Strain normal to the plane of W2MoSi6 (C222) as a function of biaxial strain in the (100) plane

The aim is to establish the biaxial strain in the (100) plane for which the strain normal to the plane of W2MoSi6 (C222) lies within 0.1 % of 0.6 %. To this end, runs at several settings were made with r2SCAN in the unnamed plane-wave code. Calculations can be performed only at the following settings: -2.4, -1.2, +1.2 and +2.4 %.

A first calculation at −2.4 % yields 1.2 %. The next run uses −1.2 % and gives 0.6 %. This setting was chosen because the value so far was too high, and a crystal that is stretched in a plane usually gets thinner across it. The deviation from the target is within the tolerance, and the search ends here.